The question is which biaxial strain in the (0001) plane gives MgTe (wurtzite) a density of 3.700 g/cm³, within 0.006 g/cm³. It is answered by calculations with PBE, carried out in VASP 6.6.1. Calculations are available only at the following settings: -1, 0, +1 and +2 %.

At 0 %, the first run yields 3.660 g/cm³. The next run uses −1 % and gives 3.704 g/cm³. This choice follows from the value so far being too low, since stretching a crystal usually lowers its density. This is within the tolerance, and the search ends after two runs.